The question is at which biaxial strain in its plane the mean nearest-neighbour distance of ZrHf2S6 (single layer) reaches 2.535 Å, within 0.001 Å, and PBEsol calculations in VASP 6.6.1 are used to find it. Keep in mind that the available settings are limited to -2, -1, 0, +1 and +2 %.

A first calculation at 0 % comes out at 2.528 Å.

The value so far is too low, and since stretching a crystal usually moves its atoms apart, the next setting to try is +1 %, which gives 2.535 Å.

The result is within the tolerance, which ends the search after two runs.